**Finding the pressure that gives GaN (wurtzite) a chosen elastic constant C12**

Using PET-OMAD-S in UPET 0.3.1, we look for the pressure that brings the elastic constant C12 of GaN (wurtzite) to 150.39 GPa, with a tolerance of 3.00 GPa. The available settings are limited to 0, 4, 8 and 12 GPa.

The first run, at 8 GPa, gives 163.77 GPa.

That is too high, and a single run doesn't tell us which way to go, so a second run is made at 12 GPa. It gives 181.46 GPa.

A straight line through the last two runs reaches the target at about 5.0 GPa. The nearest setting available is 4 GPa, which gives 148.58 GPa.

The result is close enough to the target, so we are done after three runs.